# Finding the pressure that gives HfRhGe (P-62m) a chosen lattice parameter a

We want to find the pressure at which HfRhGe (P-62m) has a lattice parameter a of 6.5038 Å, give or take 0.0040 Å. To get there we run r2SCAN calculations in VASP. The list of possible settings is short: 0, 2, 4, 6 and 8 GPa. Nothing outside that list can be run.

We begin at 0 GPa, which gives 6.5690 Å.

The value so far is too high. We know that pressure usually shortens the lattice parameters, so the next setting should be on the side this points to. That is 4 GPa, and it gives 6.5252 Å.

From the last two runs, a linear estimate says about 6.0 GPa. We go to 6 GPa, as close as we can get, and the result is 6.5049 Å.

That falls within the tolerance, so we are done.

Every run mentioned so far appears in the table below, earliest first.

```
pressure (GPa)   a (Å)
0               6.5690
4               6.5252
6               6.5049
```